For InBSb2 (P-4m2), the biaxial strain in the (100) plane giving a volume per atom of 26.40 Å³ within 0.03 Å³ is sought by calculation (PBE+D4, CP2K 2026.2). The calculations can be done at 0, +1, +2 and +3 % and at no other settings.

At 0 % the first run gives 25.89 Å³. So far the value is too low. The next run uses +1 %, chosen because stretching a crystal usually gives it more volume. It gives 26.16 Å³. The last two runs, joined by a straight line, put the target near +1.9 %. At +2 %, the nearest setting, the result is 26.40 Å³. The target was 26.40 Å³, and this result is within tolerance. Done.

For reference, the full sequence of runs is tabulated below.

```
strain (%)  volume per atom (Å³)
0                          25.89
1                          26.16
2                          26.40
```